**Candidates among crystals that contain rhenium for a required formation energy**

The task is to find, among 13 crystals that contain rhenium, one whose formation energy equals -0.2698 eV/atom within 0.0300 eV/atom. Each candidate is calculated in turn with GPAW at the r2SCAN+D3(BJ) level.

Known values of the mean atomic mass are given for all candidates in the following table.

```
candidate           mean atomic mass (u)
ReMoSe4 (Cm)                       99.67
Re4Te3Se5 (P3m1)                  126.87
NbReWSnS8 (Pmm2)                   69.85
TiReS4 (P-3m1)                     60.39
TaReMo2S8 (P2/m)                   67.96
TaReW2S8 (P2/m)                    82.61
ReMoTe2S2 (Pmn2_1)                100.25
ReMoP2I2 (Pmc2_1)                  99.65
Re4Te5Se3 (Pm)                    134.98
ReMoSe2S2 (P3m1)                   84.04
ReMoS4 (Pmmn)                      68.40
ReSeS (Pm)                         99.08
Re4Te3SeS4 (Pm)                   111.24
```

For crystals that contain rhenium, a higher formation energy has mostly been found together with a higher mean atomic mass in earlier results, and candidates are chosen on this basis.

The first crystal calculated is ReMoS4, with a formation energy of -0.7689 eV/atom.

As the value lies below the target, ReMoTe2S2 is selected, having a higher mean atomic mass of 100.25 u. It gives -0.4472 eV/atom.

By a straight line through the last two points, the target lies near a mean atomic mass of 117.81 u. Re4Te3SeS4, with 111.24 u, comes closest and gives -0.2660 eV/atom.

The search is ended here, since this crystal is the one sought. It was found after three runs.